## Setting the volume per atom of SiGe (wurtzite): a search over biaxial strain in the (0001) plane

SiGe (wurtzite): the biaxial strain in the (0001) plane is sought at which the volume per atom equals 22.7 Å³ within 0.1 Å³. Runs use r2SCAN in VASP. Runs are available only at 0, +1.2, +2.4 and +3.6 %.

At 0 % the result is 21.3 Å³. The result so far is too low, and stretching a crystal usually gives it more volume. This points to +1.2 %, which gives 21.7 Å³. From a straight line through the two latest results, the target is expected near +4.2 %. At +3.6 %, the nearest setting available, the result is 22.7 Å³. The result lies within tolerance. Total: three runs.